At which pressure does the lattice parameter c of W3MoO12 (P4mm) reach 3.89 Å, within 0.01 Å? Calculations with SevenNet-0 in SevenNet answer this. Calculations are available only at the following settings: 0, 4, 8, 12 and 16 GPa.

A first calculation at 0 GPa yields 3.93 Å. So far the result is too high. It is known that pressure usually shortens the lattice parameters. The search therefore continues with 8 GPa and obtains 3.86 Å. From the last two runs, a linear estimate gives about 4.6 GPa. The closest available setting, 4 GPa, yields 3.89 Å. This meets the target: at 4 GPa the value is 3.89 Å, after three runs.